### Searching among crystals that contain tungsten for a crystal with a given density

I search 12 crystals that contain tungsten for a density of 4.901 g/cm³, allowing 0.300 g/cm³. One candidate at a time, I compute the density with PBEsol in CP2K. Below is the mean atomic mass of every candidate, known before the search.

```
candidate,structure,mean atomic mass (u)
Hf2WMoO10,Pm,57
RuWN2,P3m1,78
TaWO4,Cmmm,71
ReW2O9,P-3m1,58
W2C,Pnnm,127
WMo2,CdI2 type,125
WSnO5,I4mm,55
NbAl6W,Cmmm,55
TiWC2,P-6m2,64
SrWO4,I4_1/a,56
Ta2Al9W,Fmmm,66
Hf3WO8,C222,71
```

I choose using a trend from earlier results for crystals that contain tungsten: where the mean atomic mass is higher, the density is mostly higher as well.

My first choice is SrWO4, which gives 6.351 g/cm³.

The result is above the target. Next I try WSnO5, whose mean atomic mass is lower (55 u), and obtain 4.811 g/cm³.

With this I have found the crystal for the target of 4.901 g/cm³ after two runs.